# Searching crystals that contain caesium for a wanted minimum direct gap

Here we have 10 crystals that contain caesium, and we want the one whose minimum direct gap is 1.077 eV, give or take 0.100 eV. The minimum direct gap of each candidate gets calculated with PBE in the unnamed plane-wave code, one after the other. Earlier calculations have the formation energy for all the candidates, listed below.

\begin{tabular}{lrr}
\hline
candidate & structure & formation energy (eV/atom) \\
\hline
CsAgO & I4/mmm & -0.7826 \\
Cs2RbPb3I9 & P-3m1 & -1.1180 \\
CsAgAuCl3 & Ama2 & -0.8839 \\
Cs2ScCuI6 & Fm-3m & -1.2251 \\
CsAu3AsCl & P3m1 & -0.3940 \\
CsCuAuCl3 & Ama2 & -0.8722 \\
CsCuAuBr3 & Ama2 & -0.7677 \\
CsLiWO4 & F-43m & -2.2927 \\
Cs3Na2Br5 & I4/mmm & -1.6880 \\
Cs4NbBiBr12 & R-3m & -1.4115 \\
\hline
\end{tabular}

Earlier results for crystals that contain caesium show that those with a higher formation energy mostly have a smaller minimum direct gap, so we use that to choose.

The first candidate is Cs3Na2Br5, and it gives 3.621 eV. The result exceeds the target, and the search turns to a higher formation energy. The choice is CsAgO, at -0.7826 eV/atom, which yields 1.458 eV. Taking a straight line through the last two results, the target lands at a formation energy near -0.6231 eV/atom, so we try CsCuAuBr3, at -0.7677 eV/atom, and get 1.052 eV. This is the crystal that meets 1.077 eV, and we stop.